Let's find which pressure brings the density of GeO2 (P3_221) to 4.5 g/cm³, within 0.1 g/cm³. The calculations use PET-OMat-S in UPET. The set of possible runs is limited to 0, 1.5, 3 and 4.5 GPa.

The first run, at 0 GPa, gives 4.0 g/cm³. The value so far is too low. We know that pressure raises the density, so the next setting should lie on the side that corrects this. That points to 1.5 GPa, which gives 4.2 g/cm³. Right direction, not far enough. So we continue to 3 GPa and get 4.3 g/cm³. That went the right way without reaching the target. Going further, to 4.5 GPa, gives 4.5 g/cm³. This result is within the tolerance, which ends the search.